The aim is to identify, among 12 crystals of space group Pmm2, one with a degree of spin polarisation near the Fermi level of 79.2 % within 3.0 %, and to this end the candidates are calculated one at a time with LDA in SIESTA. The mean atomic mass of each candidate is already known and is listed in the table below.

| candidate | mean atomic mass (u) |
|---|---|
| InNi3Au3Sn | 125.06 |
| InCo3Au3Sn | 125.15 |
| KTiSeO | 45.48 |
| Mn2Fe3Co3 | 56.78 |
| Co5Re3 | 106.66 |
| CsTiSeO | 68.94 |
| Co3Pd | 70.80 |
| InCuSn2O6 | 51.18 |
| FeNi | 57.27 |
| MnFePdPt | 103.07 |
| MgCrPBr | 46.79 |
| RbTiSeO | 57.08 |

Earlier results for crystals of space group Pmm2 show that those with a higher mean atomic mass mostly have a lower degree of spin polarisation near the Fermi level, and this trend guides the choice of candidates.

The search begins with MnFePdPt, whose degree of spin polarisation near the Fermi level comes out as 12.1 %. With the value too low, the next choice is MgCrPBr, which has a lower mean atomic mass of 46.79 u and gives 99.7 %. From a straight line through the last two results, the target should correspond to a mean atomic mass of roughly 59.96 u, and the nearest remaining candidate, FeNi with 57.27 u, gives 27.7 %. The last two results, joined by a straight line, point to a mean atomic mass of about 49.77 u. The search therefore continues with InCuSn2O6, whose mean atomic mass of 51.18 u is the closest among those left, and obtains 64.1 %. After four runs, the search ends without a match. Taken together with the rule that guided the selection, the results so far place the wanted crystal at a mean atomic mass between 46.79 u and 51.18 u, yet none of the candidates still untried falls within that interval. The closest result obtained was that of InCuSn2O6, at 64.1 %.